This search fixes the biaxial strain in the (001) plane for which Ga3In5O12 (P1) reaches a band gap of 0.97 eV, give or take 0.01 eV. Calculations: PBE, Quantum ESPRESSO 7.5. We can run the calculations only at -1, 0, +1 and +2 %.

The run at +1 % gives 1.05 eV. Too high so far, and the direction is unclear from a single run. We add a run at −1 %: 1.16 eV. We fit a straight line to the last two runs, which hits the target near +2.5 %. The run at +2 %, closest to that, gives 0.97 eV. The run at +2 % gives 0.97 eV, which meets the target of 0.97 eV. The search takes three runs.